### Selecting from crystals that contain gold by maximum zone-centre phonon frequency without LO shift

We now ask which of 11 crystals that contain gold has a maximum zone-centre phonon frequency without LO shift of 479.45 cm⁻¹, within 10.00 cm⁻¹, calculating the maximum zone-centre phonon frequency without LO shift for one candidate at a time with MACE-MPA-0 in MACE 0.3.16. For each candidate the mean atomic mass is already known, as the following table shows.

```
candidate	structure	mean atomic mass (u)
La2AgAu4Sn	R-3m	161.53
Au2Bi	cubic Laves	200.97
CoAuSi2As2	R3m	76.99
Na4MgAu	I422	52.21
MgAu2	I4/mmm	139.41
Cu3AuSn4	C2/m	107.81
ScFeAu2O4	P-3m1	69.84
BaAu2PbO4	C2/m	100.31
CdAu2Pt2Ge	P-6m2	161.52
CuAu	P4/mmm	130.26
InAu3O2	Pmma	122.95
```

Among crystals that contain gold, a higher mean atomic mass has mostly gone together with a lower maximum zone-centre phonon frequency without LO shift in earlier results. We use this trend to decide which candidate to try next. Beginning with La2AgAu4Sn, we find a maximum zone-centre phonon frequency without LO shift of 107.84 cm⁻¹. Since the value is too low, the search turns to a lower mean atomic mass, choosing ScFeAu2O4 (69.84 u). It gives 616.83 cm⁻¹. The straight line through the two most recent results reaches the target at a mean atomic mass of about 94.59 u. Choosing the nearest remaining crystal, BaAu2PbO4 with 100.31 u, we find 478.44 cm⁻¹. Since this is within the tolerance of the target, this crystal is the one we were looking for.